We want to know at which biaxial strain in the (100) plane the mean nearest-neighbour distance of NaCdSb (Pnma) comes to 2.9884 Å, give or take 0.0040 Å. The calculations were done with r2SCAN+D3(BJ) in the unnamed code. Keep in mind that we can run it at -2.4, -1.2, 0, +1.2 and +2.4 %, and at no other setting.

The first setting tried was -2.4 %, and it gave 2.9265 Å. Up to now the value is too low. It is known that stretching a crystal usually moves its atoms apart. Following that, the search moves on to 0 %, where the result is 2.9687 Å. Going by a straight line through the last two points, the target should be reached near +1.1 %. The nearest available setting, +1.2 %, gave 2.9906 Å. That meets the target within the tolerance, so there was no need to go further. In all, the search used three runs.

For reference, this is the full list of runs, in the same order as they were carried out.

```
strain (%)  mean nearest-neighbour distance (Å)
-2.4                                     2.9265
0                                        2.9687
1.2                                      2.9906
```